In this example we had 9 crystals that contain silicon and wanted to find one with an elastic constant C44 of 65.38 GPa, within 5.00 GPa. We calculated the elastic constant C44 with LAK in VASP, one candidate at a time.

Earlier calculations had given us the volume per atom for each candidate. The table below lists them.

```
candidate     structure  volume per atom (Å³)
FeSi              P2_13                  10.9
SiGe        zinc blende                  22.2
HfSiC2            P-4m2                  13.3
SiC         zinc blende                  10.4
SiGe               R-3m                  22.0
SiSn        zinc blende                  28.4
HfPtSi     half-Heusler                  18.9
Si3Sn             P-4m2                  24.0
Si3Ge             P-4m2                  21.2
```

Among crystals that contain silicon, a larger volume per atom had mostly gone together with a lower elastic constant C44 in earlier results. This pattern helped us decide which candidate to try. Our first calculation was for SiGe (zinc blende), which gave 77.62 GPa. The last value was too high, so we looked for a larger volume per atom. With 24.0 Å³, Si3Sn fit, and it gave 66.91 GPa. This crystal met the target of 65.38 GPa within the tolerance, so we stopped.